Which share of Ga replaced by Al gives ScGaO3 (R32) a volume per atom of 10.344 Å³, within 0.030 Å³? Calculations with SevenNet-l3i5 in SevenNet will tell us. Our options for the calculation are 0, 25, 50, 75 and 100 %. Any answer has to be one of these.

We start at 0 % and get 11.017 Å³. Look at where we started: an end of the range, and the value was already too high. Only one direction is left, so we go to 25 %, which gives 10.840 Å³. If the change were linear, the target would be at about 95 %. Nearest to that is 100 %, and the run there gives 10.339 Å³. Here the result is inside the tolerance, and the search is done after three runs.